The question for this part of the work was at what biaxial strain in the (010) plane the density of VS (Pnma) comes to 5.35 g/cm³, within 0.01 g/cm³. We answered it with PBEsol calculations in VASP. The set of settings we were able to run comprises -2.4, -1.6, -0.8 and 0 % and nothing else.

A first run at 0 % yielded 5.30 g/cm³.

The value obtained so far was too low, and since stretching a crystal usually lowers its density, the search moved to −1.6 %, which gave 5.39 g/cm³.

A linear estimate from the latest two points places the target at roughly −0.89 %, and the run at the nearest setting, −0.8 %, returned 5.35 g/cm³.

That is close enough to the target of 5.35 g/cm³, and no further runs were needed.